Objective: a minimum optical phonon frequency of 124.50 cm⁻¹ ± 4.00 cm⁻¹ among 9 crystals of space group P-3m1. Method: PET-OMAD-S in UPET 0.3.1, one candidate per run.

For each candidate, the volume per atom from earlier calculations is as follows.

```
candidate  volume per atom (Å³)
SrZn2N2                   13.16
SrAl2Si2                  22.13
K2W3O9                    12.54
Pb3SeS2                   26.61
Lu2ScZn9                  17.14
ScAlN2                     9.71
ZrMo3N4                   10.28
HfTa5C6                   11.12
La2S3                     26.09
```

In earlier results for crystals of space group P-3m1, volumes per atom and minimum optical phonon frequencies mostly moved in opposite directions: a larger volume per atom, a lower minimum optical phonon frequency. This trend guides the selection here. First candidate: Lu2ScZn9. Calculated minimum optical phonon frequency: 42.76 cm⁻¹. Below target. The next candidate, ScAlN2, has a smaller volume per atom of 9.71 Å³ and returns 121.71 cm⁻¹. That matches the target of 124.50 cm⁻¹, so this crystal is the one sought. The search is complete after two runs.